Formation energy as the selection criterion among crystals of three elements

Among 10 crystals of three elements, one with a formation energy of -0.586 eV/atom, within 0.090 eV/atom, was sought. Candidates were calculated one after another with r2SCAN in VASP. Values of mean nearest-neighbour distance for all candidates were available from earlier calculations and are tabulated below.

| candidate | structure | mean nearest-neighbour distance (Å) |
|---|---|---|
| Nb8CN7 | C2/m | 2.203 |
| Rb2TeI6 | Fm-3m | 3.218 |
| Si2GeN4 | Pm | 1.744 |
| TiAl3Ru4 | Im-3m | 2.602 |
| MgCo6Sn6 | P6/mmm | 2.623 |
| TiGeO4 | P312 | 1.752 |
| Ti3TaGe2 | I4mm | 2.631 |
| TaNbSi2 | P4/mmm | 2.566 |
| MgGeO3 | R32 | 1.927 |
| Cu2PbO2 | I4_1/amd | 1.968 |

The search drew on earlier results for crystals of three elements, in which a larger mean nearest-neighbour distance mostly coincided with a higher formation energy.

For Cu2PbO2, the first candidate, the result was -0.726 eV/atom.

Below target, so the search moved to a larger mean nearest-neighbour distance: Nb8CN7 (2.203 Å) gave -1.274 eV/atom.

The result for Nb8CN7 moved away from the target, against the rule of thumb, so the mean nearest-neighbour distance was not all that counted. The search continued. Since the value fell short of the target, TiAl3Ru4 was chosen for its larger mean nearest-neighbour distance of 2.602 Å. Its result was -0.793 eV/atom.

A straight line through the last two results put the target at a mean nearest-neighbour distance of about 2.774 Å. Of the remaining candidates, Ti3TaGe2 came nearest (2.631 Å) and gave -0.562 eV/atom.

This crystal met the target, so the search stopped here.